Goal: find the pressure that gives Fe5Co2Ni2Pd (P4/mmm) a mean nearest-neighbour distance of 2.4295 Å, to within 0.0020 Å. Method: PET-OMat-S in UPET. Only 0, 2, 4 and 6 GPa can be used as settings.

The first run is at 4 GPa. It gives 2.4539 Å. So far the value is too high. Physics helps here: pressure usually brings the atoms closer together. The next run therefore uses 6 GPa and gives 2.4287 Å. This is within the tolerance. The search ends after two runs. An exact value of 2.4295 Å would need about 5.94 GPa, by interpolation between the runs.